I wanted to find which of 13 crystals that contain platinum has a longitudinal speed of sound of 5.282 km/s, within 0.060 km/s, calculating the longitudinal speed of sound for one candidate at a time with SevenNet-l3i5 in SevenNet 0.13.0. The table below gives the volume per atom of each candidate, taken from earlier calculations.

\begin{tabular}{lr}
\hline
candidate & volume per atom (Å³) \\
\hline
Co2NiPt (P4/mmm) & 12.2 \\
PtRu5 (R32) & 14.2 \\
Ni2Pt3Ir5 (Cm) & 14.3 \\
FePt3 (Cu3Au type) & 14.8 \\
Mn2CoPt (P4/mmm) & 13.7 \\
PtSe (rock salt) & 18.7 \\
FeNiPt (P3m1) & 12.6 \\
CoNiPt2 (P2/m) & 13.6 \\
MnFeNi3Pt3 (P4mm) & 13.2 \\
Ti2CoCu2Pt2Ru (Pmmm) & 13.8 \\
Co2NiPtSi8 (R3m) & 13.6 \\
Pd3PtGe4 (Pm) & 16.8 \\
Pt4SeS3 (Pm-3m) & 17.1 \\
\hline
\end{tabular}

I guide the choice by a trend seen in earlier results for crystals that contain platinum: those with a larger volume per atom mostly have a lower longitudinal speed of sound.

Starting candidate: MnFeNi3Pt3, result 5.137 km/s. Since the value falls short of the target, I took FeNiPt, whose volume per atom is smaller at 12.6 Å³. The result was 4.504 km/s. For FeNiPt the value moved the wrong way, so the volume per atom is only a rough guide. The search continued. To bring the value up, I picked Co2NiPt, with a smaller volume per atom (12.2 Å³), and got 5.289 km/s. This is the crystal the search was meant to find, and no further candidates need checking.